One at a time, candidates from 12 crystals that contain sodium are calculated with HSE06 in VASP, until one shows a minimum direct gap of 3.8 eV within 0.1 eV. The calculations start from structures that had already been relaxed with PBEsol.

The candidates and their known mean atomic mass are as follows:

| candidate | mean atomic mass (u) |
|---|---|
| NaRhO2 (R-3m) | 39 |
| NaIn3P2Te2 (P-4m2) | 86 |
| NaTaSe3 (R3c) | 88 |
| NaSb (P2_1/c) | 72 |
| NaHO (P2_1/m) | 13 |
| NaHf2BiO6 (P4/mmm) | 68 |
| NaTaSO2 (P4/mmm) | 54 |
| NaAgICl (P4/mmm) | 73 |
| Na2La2Ti3O10 (I4/mmm) | 37 |
| NaScS2 (R-3m) | 33 |
| NaInW2O8 (P2) | 53 |
| NaNbO3 (P4mm) | 33 |

In earlier results for crystals that contain sodium, mean atomic mass and minimum direct gap have mostly moved in opposite directions, a higher mean atomic mass going with a smaller minimum direct gap. This helps decide which candidate to try.

First, NaSb is calculated. Its minimum direct gap is 1.2 eV.

The result is below the target. The next candidate, NaScS2, has a lower mean atomic mass of 33 u and gives 3.7 eV.

This crystal is the one that was looked for, so the search ends after two runs.